# Going through crystals that contain aluminium to hit a chosen band gap

We're looking among 8 crystals that contain aluminium for one with a band gap of 0.935 eV, to within 0.200 eV. We work through them one by one, using DD-PBE0 in VASP 6.6.1. The atomic positions and cells were relaxed with HSE06 first.

Here's the mean atomic mass of each candidate, which we already know:

| candidate | structure | mean atomic mass (u) |
|---|---|---|
| ZnAlNO | Pmc2_1 | 31 |
| AlHgNO | Pmma | 64 |
| NbAlO4 | C2/m | 31 |
| Y3Sc2AlN6 | C2/m | 39 |
| AlCuO2 | R-3m | 31 |
| ScAlO3 | R-3c | 24 |
| LaAlO3 | R-3c | 43 |
| AlCdAgTe3 | Cm | 105 |

In crystals that contain aluminium, the trend from earlier results is that the band gap is mostly smaller where the mean atomic mass is higher. We'll let that guide the choice.

We start with ZnAlNO, and its band gap comes out at 3.850 eV. The value being too high, the search turns to AlHgNO, which has a higher mean atomic mass (64 u). Its calculated value is 3.641 eV. Too high. Next is AlCdAgTe3, whose mean atomic mass is higher at 105 u, and it gives 1.024 eV. So the search stops here: this crystal is the one, found after three runs.